The aim is to find the biaxial strain in the (001) plane that brings the volume per atom of TiNiSi2 (P4/mmm) to 12.299 Å³, within 0.050 Å³. Each run is an r2SCAN calculation in VASP. For reference, the available settings are -3, -1.5, 0, +1.5 and +3 %, and no others.

We begin at 0 %, which gives 12.548 Å³.

A value that is too high calls for a change of setting, and stretching a crystal usually gives it more volume. The next choice is -1.5 %, with a result of 12.317 Å³. This lies within the tolerance, so the search ends after two runs.